# A target density among crystals of space group P-3m1 that contain nitrogen

Target: a density of 8.6 g/cm³, within 0.2 g/cm³, among 12 crystals of space group P-3m1 that contain nitrogen. Each candidate is calculated in turn using PBEsol in VASP. Listed below is the mean atomic mass of each candidate, known beforehand.

| candidate | mean atomic mass (u) |
|---|---|
| HfNb2N3 | 68 |
| TiWN2 | 65 |
| TiCrN2 | 32 |
| ZrRuN2 | 55 |
| Ti2NbCN2 | 38 |
| ZrTi2N3 | 38 |
| Ti3C2N | 30 |
| TiMoN2 | 43 |
| HfTi2N3 | 53 |
| Na2MnN2 | 26 |
| Ti2InN3 | 42 |
| Fe2N3 | 31 |

Earlier results suggest that, within crystals of space group P-3m1 that contain nitrogen, the density is mostly higher where the mean atomic mass is higher. This informs the next choice. First comes ZrTi2N3. Its density is 6.2 g/cm³. The last result is too low, so a crystal with a higher mean atomic mass comes next: HfTi2N3, at 53 u. It gives 8.7 g/cm³. This crystal is the one sought, and the search ends.